Goal: the thickness of a film with (010) faces that brings the density of states near the Fermi level of TiWSi2 (P-6m2) to 0.83 states/eV per atom, within 0.01 states/eV per atom. Each run is a calculation with r2SCAN in VASP. Before these calculations, all structures were relaxed with PBE. For reference, the settings that can be run are 4.5, 5.9, 7.4 and 8.9 Å. Values in between cannot be computed directly.

I start at 7.4 Å, which gives 0.76 states/eV per atom. Too low so far. Since a single run gives no direction, a second one follows at 5.9 Å, with 0.83 states/eV per atom. This lies within the tolerance of the target, so the search ends here.